**Co2Cu (I4/mcm): reaching a target mean nearest-neighbour distance by varying the pressure**

For Co2Cu (I4/mcm), the task is to find the pressure at which the mean nearest-neighbour distance comes to 2.219 Å, give or take 0.002 Å. The runs were done with PET-OMat-S in UPET. Since the calculations can only be done at 0, 3, 6, 9 and 12 GPa, the question really comes down to which of these settings gets closest.

The first run, at 3 GPa, gives 2.235 Å. The current result is too high, and pressure usually brings the atoms closer together. Putting those two together, the next setting to try was 9 GPa. It gave 2.218 Å. This result is within the tolerance, which ends the search.